The question here is which of 14 crystals that contain tellurium has a band gap of 2.66 eV, within 0.10 eV. The band gap is calculated with HSE06 in PySCF 2.15.1, one candidate at a time. These values were computed on structures that had already been relaxed with PBE.

The mean atomic mass of each candidate is already known and is listed below.

| candidate | mean atomic mass (u) |
|---|---|
| SnPbTeS (C2/m) | 121.4 |
| Ge2TeS (Cm) | 76.2 |
| Cd4Te2SeS (P3m1) | 102.0 |
| SnPbTe2 (R-3m) | 145.3 |
| Pb4TeSeS2 (P2/m) | 137.4 |
| Cd4Te3Se (P-43m) | 113.9 |
| HgTe (zinc blende) | 164.1 |
| K2Te (antifluorite) | 68.6 |
| SrTe (rock salt) | 107.6 |
| Sn2TeS (Pm) | 99.3 |
| InTlTe2 (I4/mcm) | 143.6 |
| Zn2TeSe (P-4m2) | 84.3 |
| CdTe (zinc blende) | 120.0 |
| InAuTeSe (P3m1) | 129.6 |

Earlier results for crystals that contain tellurium show that those with a higher mean atomic mass mostly have a smaller band gap, so I used that to guide the choice.

The first candidate was Zn2TeSe, with a band gap of 1.58 eV. The result lies below the target. The next candidate was K2Te, with a lower mean atomic mass of 68.6 u, and it gave 2.57 eV. Since that is close enough to 2.66 eV, this crystal is the one the search was meant to find, and the search ends after two runs.